# Looking through films that contain aluminium for a given ionisation energy

The question is which of 14 films that contain aluminium reaches an ionisation energy of 6.78 eV within 0.09 eV. Each candidate gets its own PBE calculation in CP2K. Before these calculations I relaxed the structures with PBEsol.

Earlier calculations give the following band gap for the candidates:

| candidate | crystal structure | film | band gap (eV) |
|---|---|---|---|
| TaAlO4(010) | C2/c | 5.0 Å | 3.14 |
| Al5P3N2(110) | – | 10 Å, N at the surface | 0.22 |
| Sc3AlN4(11-20) | R-3m | 6.2 Å | 1.10 |
| AlAgS2(11-20) | P3m1 | 8.7 Å | 1.46 |
| Al3Ga2P4N(010) | Cm | 7.4 Å | 1.50 |
| Al2InAsP2(100) | Imm2 | 8.0 Å | 1.34 |
| Al2Ga2InAs5(11-20) | R3m | 6.1 Å | 0.26 |
| AlGaCu2O4(001) | Pnnm | 4.4 Å | 0.79 |
| LiAlO2(11-20) | R-3m | 8.4 Å | 3.55 |
| Al2CuSiN4(11-20) | P-6m2 | 6.3 Å | 0.47 |
| ScAl3In2N6(10-10) | P31m | 14.8 Å | 1.72 |
| AlGa2Bi3(100) | I-4m2 | 4.5 Å | 0.69 |
| Y3AlN4(11-20) | R-3m | 8.3 Å | 0.53 |
| Al2In2S5O(100) | C2 | 9.1 Å | 0.98 |

Among films that contain aluminium, a larger band gap has mostly gone with a higher ionisation energy in earlier results, so I let that guide which candidate to try.

Starting with Al3Ga2P4N(010), I obtain an ionisation energy of 5.65 eV. Too low, so I move to a larger band gap and pick TaAlO4(010) (3.14 eV). The result is 6.80 eV. The result is close enough to 6.78 eV, which makes this the crystal I was after.